Screening crystals of space group P-3m1 that contain gold for a target density

Using MACE-MPA-0 in MACE 0.3.16, we calculate the density of 12 crystals of space group P-3m1 that contain gold one at a time until we find one at 10.975 g/cm³, within 0.100 g/cm³.

The mean atomic mass is already known for each candidate and is listed in the table below.

| candidate | mean atomic mass (u) |
|---|---|
| AlAu2BiO4 | 87 |
| ScMnAu2O4 | 70 |
| In2AgAu2 | 146 |
| HfAu2PbO4 | 105 |
| InAu2BiO4 | 98 |
| Ni3AuSn2 | 102 |
| CuAu3Sn4 | 141 |
| Ni3Ag2Au | 98 |
| GaAu2BiO4 | 92 |
| CoCu2Au3Sn6 | 124 |
| AuRhSn2 | 134 |
| NaAuO2 | 63 |

Within crystals of space group P-3m1 that contain gold, earlier results link a higher mean atomic mass to a higher density in most cases. This relation shapes the choice of candidates.

For the first candidate, ScMnAu2O4, the result is 8.386 g/cm³. The target lies higher, so we went to a crystal with a higher mean atomic mass: AuRhSn2, at 134 u, which gives 10.487 g/cm³. The result is below the target, which points to a crystal with a higher mean atomic mass. Next is In2AgAu2 (146 u), giving 11.009 g/cm³. This crystal meets the target within the tolerance, so no further candidates were needed after three runs.